To find the biaxial strain in the (110) plane at which Si (diamond) has a band gap of 0.654 eV (within 0.008 eV), I did a series of rSCAN runs with VASP. The calculations can only be run at 0, +0.75, +1.5 and +2.25 %.

Starting at 0 %, I obtained 0.776 eV.

The first run used a setting at one end of the range, and its result was too high. That leaves only the settings on one side, so I tried +1.5 % next, which gave 0.656 eV.

That falls within the tolerance, so no further runs were needed.